Which of 10 crystals that contain cobalt has a density of 11.69 g/cm³, within 0.30 g/cm³? Calculations in the unnamed code with r2SCAN+rVV10 answer this, one candidate after another.

Before the search, the mean atomic mass is known for all candidates. Here are the values.

```
candidate    structure  mean atomic mass (u)
CoPd8           I4/mmm                 101.1
CoW             P4/mmm                 121.4
Al3Co2           P-3m1                  39.8
ZnCd2Co6Si3       Cmmm                  60.7
ZrTiCo2As2       P-4m2                  67.8
CoPdO2            R-3m                  49.3
Al6CoNi3Ru2       Cmmm                  49.9
CoNi2Si6          Immm                  38.3
CoNiGe2         Pmc2_1                  65.7
Hf6Co3NiSi6         Cm                  92.2
```

We use a rule from earlier results for crystals that contain cobalt. In these crystals, the density mostly rises with the mean atomic mass. So a higher mean atomic mass points to a higher density.

First, CoPdO2 is calculated. Its density is 8.09 g/cm³. The value lies below the target. So the next candidate should have a higher mean atomic mass. We take Hf6Co3NiSi6, whose mean atomic mass is 92.2 u. The result is 10.29 g/cm³. The last two results define a straight line. That line reaches the target at a mean atomic mass of about 119.5 u. Of the candidates left, CoW is nearest (121.4 u). It yields 15.81 g/cm³. Drawing a straight line through the two latest results gives a mean atomic mass of about 99.6 u. The nearest candidate left is CoPd8, with a mean atomic mass of 101.1 u. Its result is 11.64 g/cm³. This crystal meets the target within the tolerance. No further candidates are needed.